# Matching a required ionisation energy within films with (110) faces

Among 9 films with (110) faces, one with an ionisation energy of 5.325 eV (tolerance 0.100 eV) is sought. The ionisation energy is calculated candidate by candidate using PBE0@PBE in GPAW. Before these calculations, the structures had been relaxed using PBEsol. The band gap of each candidate, known from earlier calculations, is listed below.

| candidate | crystal structure | film | band gap (eV) |
|---|---|---|---|
| InAs(110) | – | 11 Å, As at the surface | 1.77 |
| BaS(110) | rock salt | 9.1 Å | 3.85 |
| GaInP2(110) | Pmn2_1 | 3.6 Å | 1.49 |
| Cs2PtBr6(110) | Fm-3m | 3.8 Å | 3.70 |
| GaN(110) | zinc blende | 9.6 Å | 3.51 |
| In5Sb2As3(110) | – | 11 Å, Sb at the surface | 1.55 |
| ZnCdTe2(110) | I-42d | 4.5 Å | 3.62 |
| In2AsP(110) | – | 8 Å, As at the surface | 2.44 |
| ZrSiO4(110) | I4_1/amd | 9.4 Å | 7.15 |

The choice is guided by earlier results for films with (110) faces: in these, the ionisation energy is mostly higher where the band gap is larger.

Starting with ZrSiO4(110), the result is 9.489 eV.

As the result is too high, the search moves to a smaller band gap, choosing In2AsP(110) (2.44 eV). This gives 5.646 eV.

A straight line through the last two results puts the target at a band gap of about 2.05 eV. Of the candidates left, InAs(110) comes nearest (1.77 eV), and it gives 5.546 eV.

The value is above the target. The next candidate has a smaller band gap: GaInP2(110), at 1.49 eV, which gives 5.362 eV.

This is the crystal that matches 5.325 eV, so the search finishes here.